**Selecting among crystals that contain selenium by their effective electron masses**

This search targets an effective electron mass of 0.556 mₑ (within 0.020 mₑ) among 11 crystals that contain selenium. I calculate candidates one by one with rev-vdW-DF2 in VASP 6.6.1.

The minimum direct gap of each candidate is known from earlier calculations and is listed in the table below.

| candidate | structure | minimum direct gap (eV) |
|---|---|---|
| Ga3InSe4 | P3m1 | 0.41 |
| Ga3InSe4 | Cm | 0.43 |
| HgSe | P3_221 | 0.65 |
| In2TeSe | C2/m | 0.55 |
| W2Mo2Te7Se | Pm | 0.83 |
| Al4TeSe2S | P3m1 | 1.19 |
| Bi6Te3Se4S2 | C2/m | 0.68 |
| Mg4SnTeSe4 | R3m | 1.38 |
| Ge8Te2Se3S3 | Pm | 0.37 |
| Sn3Se4S2 | P3m1 | 0.81 |
| Al2SeS | P-6m2 | 2.26 |

Earlier results for crystals that contain selenium show that those with a larger minimum direct gap mostly have a larger effective electron mass. I use this trend to guide the choice of the next candidate.

Ge8Te2Se3S3 is calculated first and gives 0.262 mₑ.

The value lies below the target, so I select W2Mo2Te7Se, with a larger minimum direct gap of 0.83 eV. I find 0.544 mₑ.

The value agrees with 0.556 mₑ within the tolerance, so this crystal is the answer to the search.